# Finding a wanted maximum zone-centre phonon frequency without LO shift among crystals that contain sodium

This section searches 9 crystals that contain sodium for a crystal with a maximum zone-centre phonon frequency without LO shift of 588.7 cm⁻¹, allowing a deviation of 10.0 cm⁻¹. Calculations with r2SCAN in the unnamed plane-wave code are carried out for one candidate after another.

Values of the volume per atom for the candidates are known from earlier calculations and are collected below.

| candidate | volume per atom (Å³) |
|---|---|
| Na4HgP2 (R-3m) | 26.101 |
| Na3Bi (Fm-3m) | 27.497 |
| NaZn2Ge2 (I4/mmm) | 18.821 |
| NaAuO (Cmme) | 18.476 |
| NaCdAgSiS4 (I-4) | 23.140 |
| KNa2AgO2 (I4mm) | 18.163 |
| Na4HgAs2 (R-3m) | 28.083 |
| KNa2AuO2 (I4mm) | 18.150 |
| Na3NbSe4 (I-43m) | 25.937 |

In earlier results for crystals that contain sodium, those with a larger volume per atom mostly had a lower maximum zone-centre phonon frequency without LO shift. The search relies on this trend when choosing candidates. The calculation for Na3Bi, the first candidate, gives 160.6 cm⁻¹. Because the last result is too low, the search moves to a crystal with a smaller volume per atom, namely KNa2AuO2 (18.150 Å³). The result is 585.9 cm⁻¹. This is close enough to the target of 588.7 cm⁻¹, and the search among the crystals ends here.